Our target is a minimum direct gap of 3.044 eV for Ba3In2O6 (I4/mmm), within 0.020 eV. We vary the biaxial strain in the (001) plane and calculate each setting with HSE06 in VASP 6.6.1. The crystal structures come from an earlier relaxation with r2SCAN. At present the workflow accepts just the settings -2.4, -1.6, -0.8 and 0 %.

The first result is 2.818 eV, at 0 %.

Because the first run starts at the end of the available range and falls short of the target, the search continues only on the remaining side. Setting -1.6 % follows and yields 3.042 eV.

This falls within the tolerance, which completes the search in two runs.